**Finding the pressure at which KInP2S7 (C2) attains a chosen volume per atom**

This section concerns the pressure needed for the volume per atom of KInP2S7 (C2) to reach 24.130 Å³, within a tolerance of 0.100 Å³. I ran PET-OMat-S calculations in UPET 0.3.1 at successive settings. Calculations can be carried out only at the following settings: 0, 0.5, 1 and 2 GPa.

I began at 0.5 GPa and obtained 25.909 Å³. Given that pressure lowers the volume per atom, and that the value so far was too high, the appropriate next setting was 2 GPa. At this setting I found 24.171 Å³. With this value inside the tolerance, I stopped the search after two runs in total.